At which biaxial strain in the (0001) plane does Zn3CdSeS3 (P3m1) attain a minimum direct gap of 3.210 eV, within 0.002 eV? PBE0@PBE calculations in GPAW 26.7.0 address this. Before the present calculations, each structure was relaxed with PBEsol. Within this study, simulations are restricted to 0, +1.5, +3 and +4.5 %.

We start at +4.5 % and obtain 3.076 eV.

Starting from the outermost setting produced a result that was too low. This leaves one side of the range, and +1.5 % is tried next, giving 3.204 eV.

Moving further in the same direction, we run at 0 % and obtain 3.210 eV.

This lies within the tolerance of the target, so the search ends after three runs.